We wish to identify which of 9 crystals that contain titanium comes within 0.010 Å of a mean nearest-neighbour distance of 1.827 Å. Each candidate is calculated separately in SevenNet with SevenNet-l3i5.

We already know the mean atomic mass of all candidates. It is listed below.

```
candidate   structure  mean atomic mass (u)
Zr2HfTiO8          P1                  44.7
Ti2GaSi        Pmc2_1                  48.4
ScTiRuBiO6         R3                  49.9
TiNbPb2O6      P4/mmm                  65.1
TiVPb2O6       P4/mmm                  60.9
La2TiFeO6      P4/mmm                  47.8
TiWO5            I4mm                  44.5
Ti2VCN2          I4mm                  31.1
TiO2           P6_422                  26.6
```

Within crystals that contain titanium, earlier results show that the mean nearest-neighbour distance is mostly larger when the mean atomic mass is higher. This observation guides the choice that follows. Our starting candidate is TiVPb2O6, whose mean nearest-neighbour distance is found to be 2.125 Å. The result lies above the target. We therefore turn to Zr2HfTiO8, which has a lower mean atomic mass of 44.7 u, and obtain 2.018 Å. The result exceeds the target. Following the rule of thumb, we move to a lower mean atomic mass and calculate Ti2VCN2, whose mean atomic mass is 31.1 u. The result is 2.080 Å. Against our expectation, Ti2VCN2 takes us further from the target. Evidently the mean atomic mass does not determine the result on its own. We are above the target, so we look for a lower mean atomic mass. The choice falls on TiO2, with 26.6 u, which gives 1.824 Å. This is the crystal we were looking for, and the search ends here after four runs.